This search sought the strain along [0001] under uniaxial stress giving ZnBeS2 (R3m) an isotopically pure lattice thermal conductivity at 300 K of 29.8 W/(m K), within 0.1 W/(m K). All runs used PET-MAD-S 1.6 with UPET 0.3.1. Runs were possible only at 0, +0.5, +1 and +1.5 %.

Run 1 was made at 0 % and gave 31.1 W/(m K). Since the opening run sat at the edge of the available settings and came out too high, only one direction was left to search. +1 % followed and returned 30.2 W/(m K). The last two results, joined by a straight line, pointed to about +1.44 %. The nearest setting was +1.5 %, which gave 29.8 W/(m K). This was within the tolerance, and the search for 29.8 W/(m K) ended after three runs.